Locating the biaxial strain in the (100) plane at which Ni2PdRuGe4 (Pm) reaches a set mean nearest-neighbour distance

At which biaxial strain in the (100) plane does the mean nearest-neighbour distance of Ni2PdRuGe4 (Pm) reach 2.439 Å, within 0.001 Å? We answer this with PBE calculations in VASP 6.6.1. We can run the calculation at 0, +0.75, +1.5 and +2.25 %, but not at any other setting.

At 0 %, the first result is 2.430 Å. Setting +0.75 % is tried next and gives 2.434 Å. The choice follows from the last result being too low, since stretching a crystal usually moves its atoms apart.

A straight line through the last two runs reaches the target at about +1.69 %. The nearest available setting is +1.5 %, which gives 2.439 Å. At +1.5 % the result, 2.439 Å, is close enough to 2.439 Å. That ends the search after three runs.

Every run described above appears in the following table, in order of execution.

```
strain (%)  mean nearest-neighbour distance (Å)
0                                         2.430
0.75                                      2.434
1.5                                       2.439
```